Using PBE in VASP 6.6.1, we look for the biaxial strain in the (0001) plane that gives ScAl2GaO6 (R3) a density of 4.42 g/cm³, within 0.02 g/cm³. For this question the available settings are 0, +1.5, +3 and +4.5 %, and the answer must be drawn from among them.

The first run, at 0 %, gives 4.45 g/cm³. The value so far is too high. Since stretching a crystal usually lowers its density, the next setting lies on the side that corrects this, and it is +1.5 %. It gives 4.36 g/cm³. No available setting reaches 4.42 g/cm³ within the tolerance. The target lies between the results for the neighbouring settings 0 % and +1.5 %, but neither result is close enough. The closer of the two is 0 %, with 4.45 g/cm³. A straight line between the two results reaches the target at about +0.5 %.